Selecting from films with (100) faces that contain tungsten by surface energy

Calculations with r2SCAN in the unnamed code, done for one candidate at a time, are used to find which of 15 films with (100) faces that contain tungsten has a surface energy of 2.706 J/m², within 0.090 J/m².

For each candidate, earlier calculations provide the mean nearest-neighbour distance:

```
candidate       crystal structure    film  mean nearest-neighbour distance (Å)
TaWN2(100)                   Imm2   4.4 Å                                2.094
TiWO5(100)                 Pmn2_1   7.6 Å                                1.769
TaW2Si6(100)                 C2/m  11.9 Å                                2.562
TaNbVWO8(100)                Imm2  10.0 Å                                1.908
Ti5WC6(100)                  C2/m  19.2 Å                                2.127
NbW2Mo3(100)                 C2/m   9.5 Å                                2.652
RuWN(100)                  P4/nmm   5.6 Å                                2.045
VW3Si6Ge2(100)               C2/m  11.8 Å                                2.544
NbW2CN2(100)                   C2  12.1 Å                                2.125
WMo5(100)                    P2/m  10.8 Å                                2.587
W2MoSi6(100)                 C2/m   7.8 Å                                2.521
Zr2WSi2(100)               P4/mbm  10.0 Å                                2.578
Ta8W(100)                  I4/mmm   4.9 Å                                2.709
VWN2(100)                    Imm2   7.0 Å                                2.042
WO3(100)                   P4/ncc  13.1 Å                                1.787
```

For films with (100) faces that contain tungsten, earlier results point to a trend: a larger mean nearest-neighbour distance mostly comes with a higher surface energy. The choice of candidates follows it.

Starting with VW3Si6Ge2(100), the calculation gives 2.213 J/m². For Ta8W(100), chosen for its larger mean nearest-neighbour distance of 2.709 Å after a result that was too low, the calculation gives 2.739 J/m². Since the result falls within the tolerance of the target, this crystal is the answer and the search ends.